**ZrHfN2 (C2/m): setting the mean nearest-neighbour distance by changing the shear strain between [100] and [010]**

This search looks for the shear strain between [100] and [010] at which the mean nearest-neighbour distance of ZrHfN2 (C2/m) comes to 2.2354 Å, within 0.0010 Å. Each run uses PBEsol in VASP. Only the values 0, +1.2, +2.4 and +3.6 % can be sampled in the calculations.

A first run at +3.6 % yields 2.2237 Å.
Run one used the outermost setting, and the value came out too low. The remaining settings are all on one side. The search moved to +1.2 %. This run gave 2.2441 Å.
A straight line through the last two runs reaches the target at about +2.2 %. The nearest available setting is +2.4 %, which gives 2.2350 Å.
This meets the target of 2.2354 Å within the tolerance. The search ends.